At which pressure does BaCaTi2O6 (Pm) attain a volume per atom of 11.60 Å³, within a tolerance of 0.04 Å³? Calculations with PBEsol in GPAW are used to answer this. Runs can be carried out at 0, 4, 8 and 12 GPa only.

The search begins at 0 GPa, where the result is 12.15 Å³.

The present value is too high. As pressure lowers the volume per atom, the appropriate next setting is 8 GPa. The calculation at this setting gives 11.59 Å³.

This is sufficiently close to 11.60 Å³, and the search concludes at this point.